A search over crystals that contain oxygen for a chosen mean nearest-neighbour distance

In this exercise we look among 14 crystals that contain oxygen for one with a mean nearest-neighbour distance of 2.217 Å, within 0.020 Å. The mean nearest-neighbour distance is calculated for one candidate at a time with PBE in VASP 6.6.1.

For each candidate we already know the mean atomic mass, as listed below.

```
candidate            mean atomic mass (u)
Sc2GaInCd2O8 (C2/m)                  44.8
SnSiO4 (P2_1/c)                      35.1
ScAlGa2O6 (Cm)                       30.7
CsHf2AlS5O (Amm2)                    69.3
TiRuBi2O6 (Pmm2)                     66.3
YSc2Al3O9 (Cmmm)                     26.9
CeGa2PbO6 (R32)                      58.3
Lu4S3O3 (Cm)                         84.4
Ba2TaBiO6 (R-3)                      76.1
BaCaHf2O6 (Imm2)                     63.0
Y3NbO7 (Cmcm)                        42.9
TaNbV2O10 (Amm2)                     38.3
Ba2HfTiO6 (Fm-3m)                    59.7
Ba2BiSbO6 (R-3)                      70.1
```

The choice of candidates is guided by earlier results for crystals that contain oxygen, in which a higher mean atomic mass mostly comes with a larger mean nearest-neighbour distance. As a first candidate we take YSc2Al3O9, which gives 1.932 Å. Because the value is below the target, we look for a higher mean atomic mass and take CeGa2PbO6 (58.3 u). Its result is 2.074 Å. The result lies below the target. Following the rule of thumb, we pick a crystal whose mean atomic mass is higher, namely Ba2TaBiO6 (76.1 u), and obtain 2.198 Å. That makes this crystal the one sought, and no further candidates need to be checked.